## Required biaxial strain in the (110) plane for a given minimum direct gap of SiC (zinc blende)

I want to know at what biaxial strain in the (110) plane the minimum direct gap of SiC (zinc blende) comes to 5.01 eV, within 0.01 eV, and I determine this from rSCAN calculations run in Quantum ESPRESSO 7.5. Structural relaxation was done separately, with r2SCAN, before the calculations reported here. Only the following settings can be run: 0, +0.5, +1 and +1.5 %.

The first run, at +1 %, gives 4.93 eV.

The result lies below the target. To see which way the value moves, I made a second run at +0.5 %. It comes out at 5.01 eV. That is close enough. The answer is +0.5 %, with 5.01 eV, found in two runs.